**Finding the share of O replaced by N at which TiNbO4 (Imm2) reaches a target lattice parameter c**

Which share of O replaced by N gives TiNbO4 (Imm2) a lattice parameter c of 8.694 Å, within 0.020 Å? Runs with AM05 in SIESTA are carried out until this is settled. Each run must use one of the following settings: 0, 6.25, 12.5 and 25 %.

The first run, at 12.5 %, gives 8.859 Å. This lies above the target. A second run at 0 % is needed to establish the direction, and it gives 9.023 Å. A linear estimate from the last two runs places the target near 25.1 %. We therefore run at 25 %, the closest setting available, and obtain 8.681 Å. This result lies within the tolerance of the target, and the search ends here.